**A target Debye temperature among crystals of space group Imm2**

Our search covers 10 crystals of space group Imm2. The target is a Debye temperature of 506.4 K with a tolerance of 10.0 K. Each step is one calculation with PBEsol in VASP. The mean nearest-neighbour distance of each candidate has been calculated before. These results are collected below.

\begin{tabular}{lr}
\hline
candidate & mean nearest-neighbour distance (Å) \\
\hline
TaNbN2 & 2.2150 \\
In2S3 & 2.4370 \\
Al3B2As3P2 & 2.2219 \\
Ga2InAs2P & 2.4485 \\
In2Se2S & 2.4912 \\
ZnCd4Se2S3 & 2.4710 \\
Al2Ga2InP5 & 2.3827 \\
AlIn2SbP2 & 2.5275 \\
Al2Se2S & 2.2865 \\
Ga2Se2S & 2.3035 \\
\hline
\end{tabular}

We can make use of earlier results for crystals of space group Imm2. In those, the mean nearest-neighbour distance and the Debye temperature mostly move in opposite directions, so a larger mean nearest-neighbour distance points to a lower Debye temperature.

1. The search opens with AlIn2SbP2, whose Debye temperature turns out to be 286.9 K.
2. Too low. To bring the value up, we move to a smaller mean nearest-neighbour distance. The next candidate is Al2Ga2InP5 with 2.3827 Å, and it gives 420.7 K.
3. A straight line through the last two results puts the target at a mean nearest-neighbour distance of about 2.2900 Å. Of the crystals left, Al2Se2S comes nearest, with 2.2865 Å. It gives 279.0 K.
4. This is a setback. Al2Se2S lands further from the target, contrary to the rule of thumb, which shows that the mean nearest-neighbour distance is not the only factor. We keep searching. We are below the target, so the next crystal should have a smaller mean nearest-neighbour distance. TaNbN2 fits, with 2.2150 Å, and gives 702.2 K.
5. A linear estimate from the last two results points to a mean nearest-neighbour distance of about 2.2481 Å. Among the remaining crystals, Al3B2As3P2 is closest at 2.2219 Å, and it yields 500.0 K.

We are now within the tolerance, so this is the crystal the search was meant to find.